### Finding the strain along [0001] under uniaxial stress at which Bi2Te3 (R-3m) reaches a target minimum direct gap

Here the strain along [0001] under uniaxial stress is varied until the minimum direct gap of Bi2Te3 (R-3m) comes to 0.260 eV, allowing 0.005 eV either way. Each run is an rVV10 calculation in the unnamed code. Of all the settings one might want, only 0, +0.8, +1.6 and +2.4 % can actually be computed.

A first run at 0 % comes out at 0.229 eV. The first run used a setting at one end of the range, and its value came out too low. That leaves only the settings on one side, so the next run uses +0.8 %. It gives 0.263 eV.

That counts as a match for the target, and the search is finished after two runs. Between the runs, an interpolation gives about +0.729 % as the setting for exactly 0.260 eV.